At which biaxial strain in the (0001) plane does the minimum direct gap of ScCu3Se3 (R-3) reach 0.98 eV, within 0.02 eV? We answer this with calculations using r2SCAN in VASP 6.6.1. The runs are limited to -1.5, 0, +1.5 and +3 %.

We begin with 0 %. This gives 1.11 eV. Too high so far. A single run cannot show the direction. We therefore try +3 %, which gives 1.33 eV. Draw a straight line through the last two results. It meets the target near −1.8 %. The closest setting we can use is −1.5 %, which gives 0.97 eV. The value lies within the tolerance. We stop after three runs.

Every run from this section appears in the following table. The rows follow the order of the runs.

| strain (%) | minimum direct gap (eV) |
|---|---|
| 0 | 1.11 |
| 3 | 1.33 |
| −1.5 | 0.97 |